Locating a chosen effective electron mass among crystals of two elements

The search concerns 11 crystals of two elements, and the goal is an effective electron mass of 0.363 mₑ, within 0.010 mₑ. With LDA in Elk, the candidates are calculated one at a time. For the structures themselves, a prior relaxation with PBE was used.

Earlier calculations give the band gap of each candidate, as listed in the following table.

| candidate | structure | band gap (eV) |
|---|---|---|
| CdS | zinc blende | 0.771 |
| PbSe | rock salt | 0.324 |
| SnC7 | P-43m | 1.407 |
| AlP | zinc blende | 1.499 |
| CuCl | zinc blende | 0.370 |
| Li2S | antifluorite | 3.174 |
| Li2Te | antifluorite | 2.383 |
| RbBr | rock salt | 3.789 |
| PbS | rock salt | 0.353 |
| Li2O | antifluorite | 4.798 |
| PbTe | rock salt | 0.743 |

Among crystals of two elements, a larger band gap has mostly gone together with a larger effective electron mass in earlier results, and the search makes use of this.

A first calculation, for PbS, yields an effective electron mass of 0.139 mₑ. Being too low, the value points to a larger band gap. Accordingly, Li2Te (2.383 eV) is calculated next, giving 0.355 mₑ. Since this falls within the tolerance, the search is complete and this crystal is the answer.